Which of the crystals of space group Fm-3m has the wanted minimum direct gap

This entry searches 9 crystals of space group Fm-3m for one whose minimum direct gap is 1.030 eV to within 0.200 eV. Candidates are calculated one after another with LDA, using the unnamed plane-wave code.

What is known beforehand is the mean atomic mass of each candidate, as given below.

<table>
<tr><th>candidate</th><th>mean atomic mass (u)</th></tr>
<tr><td>YNbPb2O6</td><td>69.22</td></tr>
<tr><td>Ba2HfTiO6</td><td>59.70</td></tr>
<tr><td>CaTiF6</td><td>25.24</td></tr>
<tr><td>NaLaZr2O6</td><td>44.03</td></tr>
<tr><td>Ba2YNbO6</td><td>55.25</td></tr>
<tr><td>K3Sb</td><td>59.76</td></tr>
<tr><td>CaZrF6</td><td>30.66</td></tr>
<tr><td>CaSiF6</td><td>22.77</td></tr>
<tr><td>CaHfF6</td><td>41.57</td></tr>
</table>

The choice is guided by earlier results for crystals of space group Fm-3m, in which the minimum direct gap mostly falls as the mean atomic mass rises. First to be calculated is CaHfF6, which comes out at 7.367 eV. To bring the result down, a crystal with a higher mean atomic mass is needed, and K3Sb, with a mean atomic mass of 59.76 u, gives 0.974 eV. This result lies within the tolerance, and the crystal is the one sought.